This part of the work searches over pressure for Si2GeC (P3m1) until its mean nearest-neighbour distance matches 2.0114 Å to within 0.0010 Å, using PBEsol calculations in Quantum ESPRESSO 7.5. We can carry out the calculations at 0, 2, 4 and 6 GPa, and at no other settings.

First up is the run at 2 GPa, which gives 2.0210 Å. So far the result is too high. Since pressure usually brings the atoms closer together, we moved to 4 GPa next, and that gave 2.0117 Å. That is within the tolerance, so the search ends here after two runs.